# In2PN (R3m): the biaxial strain in the (0001) plane needed for a wanted density

The aim is to find the biaxial strain in the (0001) plane at which In2PN (R3m) has a density of 5.39 g/cm³, to within 0.01 g/cm³. I use WC in SIESTA. Available settings: -1, 0, +1 and +2 %. Calculations at other settings are not possible.

Run one, at 0 %: 5.54 g/cm³. So far the result is too high. Because stretching a crystal usually lowers its density, the next run used +1 %. It gives 5.46 g/cm³.

From a straight line through the last two points, the target lies at roughly +1.9 %. I use +2 % and get 5.39 g/cm³. The value is close enough to 5.39 g/cm³, so I end the search after three runs.

I summarise all of these runs in the following table, in the order made.

```
strain (%)  density (g/cm³)
0                      5.54
1                      5.46
2                      5.39
```